### Adjustment of number of layers toward a set minimum direct gap for MoS2 (R3m)

This search sought the number of layers giving MoS2 (R3m) a minimum direct gap of 1.44 eV, within 0.02 eV. All runs used LDA (VWN) with FLEUR. The crystal structures had been relaxed with PBE+D3(BJ) before these calculations. Runs were possible only at 1, 2, 3 and 5 layers.

The first run, at 1 layer, gave 1.78 eV. Since the opening run sat at the edge of the available settings and came out too high, only one direction was left to search. 3 layers followed and returned 1.61 eV. Since the last step had not gone far enough, the search continued to 5 layers, which gave 1.44 eV. This met the target: at 5 layers the result was 1.44 eV, after three runs.